## Searching crystals of three elements for a chosen mean nearest-neighbour distance

Using PBE in Quantum ESPRESSO 7.5, we will calculate the mean nearest-neighbour distance of 9 crystals of three elements one by one until we find one at 2.44 Å, allowing a deviation of 0.04 Å. The mean atomic mass of each candidate is already known, as listed in the table below.

```
candidate                  mean atomic mass (u)
SiGeO4 (P6_3)                                27
Si4Ge5Sn (R3m)                               59
Ga2SbP (R-3m)                                73
CoNiRu2 (P3m1)                               80
ZnIn2Te4 (I-4)                              115
MgNbO3 (cubic perovskite)                    33
B2PN (R3m)                                   17
Al3AsN2 (Cmc2_1)                             31
Ga3SbP2 (Imm2)                               65
```

Here a trend helps: among crystals of three elements, a higher mean atomic mass mostly goes with a larger mean nearest-neighbour distance, according to earlier results. This guides which candidate to try next.

1. As a first try, ZnIn2Te4 gives 2.74 Å.
2. That is too high, so next is a crystal with a lower mean atomic mass: CoNiRu2, at 80 u. It gives 2.53 Å.
3. Using a straight line through the two latest results, the estimate is a mean atomic mass of about 65 u. Of the candidates left, Ga3SbP2 (65 u) is closest, and its result is 2.43 Å.

This crystal matches the target, which ends the search after three runs.